The goal is a density of 8.44 g/cm³ for Ta2PN2Cl (Pc), within 0.03 g/cm³, by adjusting the biaxial strain in the (010) plane. The runs below were done with PBE in VASP. The set of settings is fixed at -2, -1, 0, +1 and +2 %, and runs outside that set are not possible.

The first run, at −1 %, gives 8.82 g/cm³. Here it helps to recall that stretching a crystal usually lowers its density. The value is currently too high, so the next run uses +1 % and gives 8.57 g/cm³. The linear estimate from the last two runs is about +2.0 %. The nearest setting I can use is +2 %, and it gives 8.44 g/cm³. That is within tolerance of the target, so the search stops here.